### Choosing the biaxial strain in the (001) plane for GeSiC2 (P-4m2) to reach a set maximum zone-centre phonon frequency without LO shift

This search looks for the biaxial strain in the (001) plane that brings the maximum zone-centre phonon frequency without LO shift of GeSiC2 (P-4m2) to 798.3 cm⁻¹, with a tolerance of 2.0 cm⁻¹, using PBE calculations run in VASP. Only the settings -2.25, -1.5, -0.75 and 0 % were available for the runs.

The first run, at 0 %, gives 762.5 cm⁻¹. The starting setting was at one end of the range, and the value it produced is too low. This leaves only settings on one side to try. We therefore continue with −1.5 %, which yields 785.6 cm⁻¹.

Based on a linear estimate through the last two runs, the target should lie at about −2.32 %. At −2.25 %, the nearest available setting, the result is 797.4 cm⁻¹. This is within the tolerance of the target, so the search ends here.